**Screening single layers for a target effective electron mass**

The goal is a crystal with an effective electron mass of 0.634 mₑ, within 0.030 mₑ, from a pool of 12 single layers. Calculations with PBE, run in SIESTA, check the candidates one by one. From earlier calculations, the minimum direct gap of each candidate is already known:

```
candidate  minimum direct gap (eV)
BiSbTeSe2                    1.217
BaBi2Te4                     1.286
SrBi2O4                      2.722
MoTeSe                       1.226
Zr3HfS8                      1.155
ScSbTeSe2                    1.401
InSbTeSe2                    1.136
SiF4                         6.749
YCl3                         5.004
Zr3TiS8                      0.705
BiCl3                        3.322
GeF4                         4.129
```

Within single layers, earlier results link a larger minimum direct gap to a larger effective electron mass in most cases. That link steers the choice.

For InSbTeSe2, the first candidate, the result is 0.286 mₑ. The result lies below the target. We move to a crystal with a larger minimum direct gap, SrBi2O4 (2.722 eV), and get 0.648 mₑ. That matches the target of 0.634 mₑ within the tolerance, so the search ends with this crystal.